The question here concerns Co4Ni2Rh (R3m): for what biaxial strain in the (0001) plane is its volume per atom equal to 11.29 Å³, within 0.04 Å³? I address it with PBE, as implemented in the unnamed code. Calculations are available only at the following settings: -1.5, 0, +1.5 and +3 %.

The run at +3 %, with which I began, gives 12.04 Å³.
The search has so far produced a value that is too high. As stretching a crystal usually gives it more volume, the setting to try next is +1.5 %. Its result is 11.80 Å³.
A linear estimate from the last two results places the target near -1.7 %. I therefore ran at -1.5 %, the closest setting available, which gives 11.30 Å³.
That is close enough to 11.29 Å³, and the search is complete.